The aim is to find the strain along [010] under uniaxial stress at which TiNbSi2Ge2 (F222) has a density of 6.22 g/cm³, to within 0.01 g/cm³. Each trial setting is calculated with PBE using CP2K. Runs are available at -2, -1, 0, +1 and +2 % and at no other settings.

At 0 %, the starting point, the calculation yields 6.12 g/cm³.

The value obtained so far is too low. Since stretching a crystal usually lowers its density, the next run uses -2 %, which gives 6.22 g/cm³.

That is within the tolerance, and the search stops here, after two runs in total.